The question was which biaxial strain in the (010) plane brings the mean nearest-neighbour distance of LaScSi2O7 (C2) to 1.7529 Å, give or take 0.0005 Å. I answered it with PBE runs in VASP 6.6.1. The calculations can only be done at 0, +0.8, +1.6 and +2.4 %, so those are the values to pick from.

The starting point was 0 %, which gave 1.7490 Å.

We are too low at this point. It is known that stretching a crystal usually moves its atoms apart. That points to +0.8 %, which gives 1.7530 Å. This lies within the tolerance of the target. The search took two runs.